### Setting the density of states near the Fermi level of HfRu (CsCl type) by way of the thickness of a film with (110) faces

The target for HfRu (CsCl type) is a density of states near the Fermi level of 0.642 states/eV per atom, within 0.005 states/eV per atom. The setting to find is the thickness of a film with (110) faces, and vdW-DF-cx calculations in SIESTA 5.4.2 are used for it. Calculations can be done at 6.8, 9.1, 11.3 and 13.6 Å and at no other setting.

The search begins at 11.3 Å, with a result of 0.597 states/eV per atom. The value is below the target. To see which way the setting acts, we try 13.6 Å and get 0.533 states/eV per atom. The result moved away from the target, so we go to the other side, at 6.8 Å, and get 0.639 states/eV per atom. That is within the tolerance, so the search stops here.